Search for the pressure at which AlInAsP (Pmm2) reaches a given density

For AlInAsP (Pmm2), the pressure is varied until the density comes to 4.29 g/cm³ within 0.02 g/cm³. Runs use UPET with PET-OMAD-S. The available settings are 0, 1.5, 3 and 6 GPa. Runs at other settings are not possible.

The search starts at 3 GPa with a result of 4.46 g/cm³. With the value too high, the search moves toward 0 GPa because pressure raises the density. That run gives 4.28 g/cm³. This is within the tolerance, so the search ends.